Using LDA in SIESTA, runs at several settings of biaxial strain in the (0001) plane are made until the minimum direct gap of Cs6Cl4O (R-3c) lies within 0.008 eV of 1.848 eV. All structures come from an earlier relaxation with PBE, a different method. The setting must be one of -2, -1, 0, +1 and +2 %, as no other runs are possible.

Run one is made at -2 % and gives 1.913 eV. At the outermost setting the value was already too high. The remaining settings therefore all lie on one side, and -1 % comes next, giving 1.871 eV.

By a linear estimate from the last two runs, the target lies near -0.5 %. The closest setting available, 0 %, gives 1.830 eV. Conclusion: no setting meets the target. -1 % and 0 % are neighbours, and the target of 1.848 eV falls between their results without either coming within the tolerance. Closest is 0 % at 1.830 eV, and linear interpolation puts the target near -0.4 %.